Reaching a chosen density in Pb5Te2Se3 (C2/m) by adjusting biaxial strain in the (001) plane

Calculations with PET-MAD-S 1.6 in UPET are used to determine the biaxial strain in the (001) plane at which the density of Pb5Te2Se3 (C2/m) comes to 7.896 g/cm³, within a tolerance of 0.009 g/cm³. The calculations, however, can only be carried out at -1, -0.5, 0, +0.5 and +1 %, and at no other settings.

The first run, at 0 %, gives 7.985 g/cm³. The result up to this point is too high. It is known that stretching a crystal usually lowers its density, so the setting has to be shifted accordingly, and with +0.5 % the calculation gives 7.940 g/cm³.

A linear estimate from the last two runs places the target at roughly +0.99 %, so the next run is at the nearest available setting, +1 %. It gives 7.895 g/cm³. This meets the target of 7.896 g/cm³ within the tolerance, and so the search is finished.